# Finding the biaxial strain in the (001) plane that gives K2Zn6O7 (P4_2/mnm) its desired minimum direct gap

Calculations with PBEsol, performed in VASP 6.6.1, are used to locate the biaxial strain in the (001) plane at which K2Zn6O7 (P4_2/mnm) has a minimum direct gap of 0.799 eV, within 0.005 eV. Within this study, a crystal can be computed at -2.4, -1.6, -0.8 and 0 % only.

At -2.4 %, the starting point, the calculation returns 0.895 eV. Since the first run already used an extreme setting and its result came out too high, there was no choice about the direction of the next step. That step was -1.6 %, with a result of 0.866 eV. A straight line through the previous two results meets the target at approximately +0.25 %. Running at the nearest available setting, 0 %, gives 0.796 eV. That is close enough to the target of 0.799 eV, so the search stops after three runs.